In this exercise we ask at which biaxial strain in the (001) plane the minimum direct gap of SnSiO4 (Pmn2_1) reaches 1.700 eV, within 0.030 eV. We answer the question with PBE+D3 calculations in CP2K. The crystal structures used here had been relaxed beforehand with PBE. For this task, the runs have been set up at -2.4, -1.2, 0, +1.2 and +2.4 % and at no other settings.

Our first run is at +2.4 %, and it comes out at 1.281 eV.
Run one took an extreme setting and fell short. Settings on one side are all that is left. Trying 0 % gives 1.563 eV.
Fitting a straight line through the last two runs, we expect the target at about −1.2 %, so the next run is at −1.2 %, the nearest possible setting. It gives 1.699 eV.
The result is within the accepted tolerance, so we can stop.